## Finding the pressure at which Al2GaInO6 (R3) has the band gap we want

Here is the question. At which pressure does the band gap of Al2GaInO6 (R3) reach 3.40 eV, within 0.02 eV? We answer it with PBEsol calculations in Quantum ESPRESSO 7.5. Nothing between the listed points is computed. The available settings are 0, 2.5, 5 and 7.5 GPa.

The search begins at 0 GPa, which gives 3.24 eV. At the extreme setting used first, the computed value is too low. The remaining settings lie on a single side, and 5 GPa is taken next. It gives 3.44 eV. Now the target is caught between 0 GPa and 5 GPa. We run at 2.5 GPa. The result is 3.34 eV. We have bracketed 3.40 eV between 2.5 GPa and 5 GPa. There is no setting between these two. Neither result is close enough. The best we have is 5 GPa, at 3.44 eV. Interpolating linearly, the target would sit at about 4.0 GPa.